The biaxial strain in the (001) plane that brings the density of SnO2 (rutile) to 6.74 g/cm³ ± 0.01 g/cm³ is sought, using PBE in VASP. The available settings are limited to -1.5, -1, -0.5 and 0 %. No other values can be run.

The search begins at 0 %, with a result of 6.61 g/cm³. Stretching a crystal usually lowers its density. As the value is too low, -0.5 % is the next setting to try. It gives 6.65 g/cm³.

A linear estimate from the last two runs puts the target at about -1.62 %. The run at -1.5 %, the closest setting, gives 6.74 g/cm³. The result lies within the tolerance, and no further runs are needed.